The task was to find the share of In replaced by Ga at which the band gap of In2O3 (R-3c) reached 1.63 eV, within 0.08 eV. This was determined with PBEsol calculations in VASP 6.6.1. Only the settings 0, 25, 50, 75 and 100 % were available for runs.

Run one was done at 75 % and gave 2.10 eV. This was too high. With only one run, the direction was not yet known, so a second run was made at 25 %. It gave 1.32 eV. A linear estimate from the last two results put the target at about 45 %. The run was made at 50 %, the closest setting, and gave 1.67 eV. The result met the target of 1.63 eV within the tolerance, so no further runs were made.